## Finding the biaxial strain in the (0001) plane that gives SiO2 (P3_121) a target lattice thermal conductivity at 300 K

This search aims to find the biaxial strain in the (0001) plane at which SiO2 (P3_121) attains a lattice thermal conductivity at 300 K of 8.5 W/(m K), to within 0.1 W/(m K), using PET-OMat-S+D3(BJ) calculations in UPET 0.3.1. Because the runs could be performed only at -0.5, 0, +0.5 and +1 %, the search for the wanted value is restricted to these settings.

A first calculation at 0 % gives 8.1 W/(m K).

The value is too low. Because one run cannot indicate the direction, a second one at -0.5 % is needed, and it gives 8.5 W/(m K).

This lies within the tolerance, so the search ends here.